### Search of crystals that contain aluminium for a crystal of given band gap

The aim is to find, among 14 crystals that contain aluminium, a crystal with a band gap of 7.69 eV, to within 0.30 eV. Each candidate is calculated in turn with mBJ in VASP. I used structures that had already been relaxed with PBEsol.

Known values of the mean atomic mass for the candidates:

| candidate | structure | mean atomic mass (u) |
|---|---|---|
| Na2AlH4ClO4 | P4/nmm | 14.7 |
| YAlIn2N4 | P3m1 | 50.2 |
| NbAlO4 | P-4m2 | 30.6 |
| AlHO2 | Pmn2_1 | 15.0 |
| AlGa2In3N6 | P31m | 49.6 |
| Al3GaO6 | R3 | 24.7 |
| AlIn2Sb3 | Cm | 103.7 |
| YAl2InN4 | P3m1 | 39.2 |
| Al3BiO6 | Pm | 38.6 |
| Cr4AlCuSe8 | F-43m | 66.4 |
| LiAlO2 | P4_12_12 | 16.5 |
| Sc2AlInN4 | Pmm2 | 36.0 |
| ScAlN2 | R3m | 25.0 |
| GaAlN2 | P4/mmm | 31.2 |

I rely on a trend from earlier results for crystals that contain aluminium: those whose mean atomic mass is higher mostly have a band gap that is smaller.

The first candidate is Al3BiO6, and its band gap comes out as 1.70 eV. That is too low, so I turn to a crystal with a lower mean atomic mass: AlHO2, at 15.0 u. It gives 7.86 eV. It matches the target of 7.69 eV, and I stop after two runs.